Locating the strain along [001] under uniaxial stress at which HfO2 (P4_2/nmc) attains a required mean nearest-neighbour distance

The aim here is to find the strain along [001] under uniaxial stress for which HfO2 (P4_2/nmc) has a mean nearest-neighbour distance of 2.0730 Å, to within 0.0006 Å. Calculations were carried out with GPAW at the PBE level. Runs are available at -1, 0, +1 and +2 % and at no other settings.

We began at 0 %, which yields 2.0814 Å. As the result lies above the target and one point alone does not show which way to proceed, we tried −1 % next, obtaining 2.0859 Å. From the last two runs, a linear estimate puts the target at approximately +1.9 %. At +2 %, the closest available setting, the value is 2.0732 Å. As this falls within the tolerance, the search stops, having taken three runs in total.

For completeness, the calculations are collected in the following table in chronological order.

```
strain (%),mean nearest-neighbour distance (Å)
0,2.0814
-1,2.0859
2,2.0732
```